The lattice parameter c of YNbO4 (Cmmm) is to be brought to 3.2205 Å, within 0.0020 Å, by choosing the pressure. The calculations use VASP 6.6.1 with PBE. Calculations can be done at 0, 3, 6 and 12 GPa and at no other setting.

The search begins at 3 GPa, with a result of 3.2310 Å. It is known that pressure usually shortens the lattice parameters. With the current value too high, the search continues at 6 GPa, which yields 3.2198 Å. This is within the tolerance, and the search ends.